The band gap of AlGaO3 (Cm) depends on the pressure. Target: 3.28 eV, tolerance 0.04 eV. Each run is a PBE calculation in CP2K 2026.2. Results can be obtained only for 0, 5, 10 and 20 GPa.

We begin at 0 GPa and get 2.87 eV.

Too low on the first run, which used an end setting. The remaining settings all lie on one side. Next: 10 GPa. Result: 3.28 eV. This falls within the tolerance, and the search is done.